# Screening films that contain aluminium for a target electron affinity

Problem: which of 10 films that contain aluminium has an electron affinity of 3.916 eV, within 0.090 eV? The electron affinity is calculated for one candidate at a time with PBEsol in VASP 6.6.1.

Before starting, we collect the band gap of each candidate from earlier calculations in a table.

```
candidate         crystal structure    film  band gap (eV)
GaAlAs2(010)                 Pmc2_1  13.8 Å            1.2
AlBPN(11-20)                    R3m   4.7 Å            0.4
LiAlO2(11-20)                  R-3m   5.6 Å            3.5
AlIn2Sb2P(11-20)               P3m1   4.4 Å            1.5
ScAlN2(001)                I4_1/amd   8.3 Å            1.2
AlGa2N3(010)                   Immm   4.2 Å            1.4
AlGaInSb3(010)                   Cm  13.3 Å            0.6
AlGaPN(11-20)                   R3m   6.9 Å            0.6
Al5As4P(100)                    I-4   4.5 Å            0.7
Y2AlGaN4(010)                    Cm   3.5 Å            1.8
```

To guide the choice, we use a trend from earlier results for films that contain aluminium: those with a larger band gap mostly have a smaller electron affinity. Starting with AlGa2N3(010), the calculation gives an electron affinity of 3.232 eV. To bring the value up, the next candidate has a smaller band gap: Al5As4P(100) (0.7 eV). It returns 4.894 eV. Too high, then. Next is GaAlAs2(010), whose band gap of 1.2 eV is larger, and it yields 3.925 eV. This is the crystal we were looking for, so the search ends.